Calculations with PW91, performed in GPAW, were used to establish at which strain along a shortest lattice vector under uniaxial stress the minimum direct gap of Sb4Te2SeS3 (single layer) came to 0.989 eV within a tolerance of 0.008 eV. The calculations used structures that had previously been relaxed with PBEsol. No settings other than 0, +1, +2 and +4 % could be used for the runs.

Starting at 0 %, the calculation gave a value of 1.014 eV. Because the opening run sat at an extreme of the range and its result exceeded the target, the search continued from the one side left open. Setting +1 % was tried next and yielded 0.975 eV. Between the neighbouring settings 0 % and +1 % the value passed the target of 0.989 eV, yet both results remained outside the tolerance. Setting +1 % gave the closest value, 0.975 eV, and a straight line through the two results reached the target near +0.6 %.